To find the pressure at which GaSb (I-4m2) attains a Fermi velocity of 13.245 ×10⁵ m/s, within 0.010 ×10⁵ m/s, we performed a series of LAK calculations with VASP 6.6.1. Prior to these calculations, the crystal structures were relaxed with r2SCAN. Since runs are possible only at 0, 0.5, 1 and 1.5 GPa, the answer is restricted to these values.

An initial calculation at 1.5 GPa yields 13.313 ×10⁵ m/s. With the first run at the edge of the range giving too high a value, the search could continue in one direction only, and the run at 1 GPa then gave 13.240 ×10⁵ m/s. This value lies within the tolerance, so the search was complete after two runs. Interpolation between the existing runs indicates that exactly 13.245 ×10⁵ m/s corresponds to a setting of about 1.034 GPa.